## On the pressure required for a prescribed lattice parameter a of Ba3Sn2Te7 (I4/mmm)

This section determines the pressure at which the lattice parameter a of Ba3Sn2Te7 (I4/mmm) equals 5.6007 Å to within 0.0070 Å, using MACE-MPA-0 calculations in MACE 0.3.16. Only the settings 0, 0.5, 1 and 2 GPa are accessible to the calculations.

At 0 GPa, the first calculation yields 5.6492 Å. The current value is too high. It is known that pressure usually shortens the lattice parameters. The search therefore moves to 1 GPa, which yields 5.5830 Å. From a linear estimate based on the last two runs, the target lies at about 0.73 GPa. The next run is therefore made at 0.5 GPa, the nearest available setting, and gives 5.6157 Å. Between 0.5 GPa and 1 GPa, two neighbouring settings, the result passes through the target value of 5.6007 Å, yet neither setting gives a result within the tolerance. 0.5 GPa is the closer of the two, with 5.6157 Å. By linear interpolation, the target would be reached at about 0.73 GPa.